Setting the mean nearest-neighbour distance of BaFe2PbO6 (P4/mmm) by adjustment of the biaxial strain in the (001) plane

The question is at which biaxial strain in the (001) plane the mean nearest-neighbour distance of BaFe2PbO6 (P4/mmm) reaches 2.0637 Å, to within 0.0020 Å. Calculations with VASP at the PBEsol level are used to answer it. Calculations are, however, available only at -2.4, -1.6, -0.8 and 0 %, so the answer must be drawn from these settings alone.

The calculation at 0 % returns 2.0820 Å. Because stretching a crystal usually moves its atoms apart, a value that is too high indicates which side of the range to explore. The next run, at -1.6 %, yields 2.0699 Å. A linear estimate from the last two points places the target near -2.42 %, so the next run is at -2.4 %, the closest setting available. It gives 2.0590 Å. The search ends without success. Settings -2.4 % and -1.6 % are adjacent and bracket the target of 2.0637 Å, yet both results fall outside the tolerance. Of these, -2.4 % comes closest, giving 2.0590 Å, and a straight line between the two results would meet the target at roughly -2.06 %.